Goal: find the thickness of a film with (100) faces at which PdSi (Pnma) has a mean nearest-neighbour distance of 2.3924 Å within 0.0010 Å, using PBEsol calculations in the unnamed code. At settings other than 5.5, 8.3, 11.1 and 13.9 Å, no runs can be done.

With 11.1 Å as the starting point, the value is 2.4062 Å.
That is too high, and one run does not show which way to go, so a second run follows at 5.5 Å. It gives 2.3922 Å.
This falls within the tolerance, so the search for 2.3924 Å ends with two runs.